**Finding the biaxial strain in the (110) plane that gives RuO2 (rutile) a chosen mean nearest-neighbour distance**

Our task is to find the biaxial strain in the (110) plane that brings the mean nearest-neighbour distance of RuO2 (rutile) to 1.9301 Å, within 0.0007 Å. Each trial is a calculation with PBEsol, run in Quantum ESPRESSO. Only a fixed set of settings can be run: -0.5, 0, +0.5 and +1 %.

Our first run is at 0 %. It yields 1.9343 Å.

Here the result is too high. Since stretching a crystal usually moves its atoms apart, we can tell where to look rather than guess. The next run uses -0.5 %, and it yields 1.9297 Å.

We are now within the tolerance, and the search is complete.

An interpolation between the runs puts the exact value of 1.9301 Å at about -0.457 %.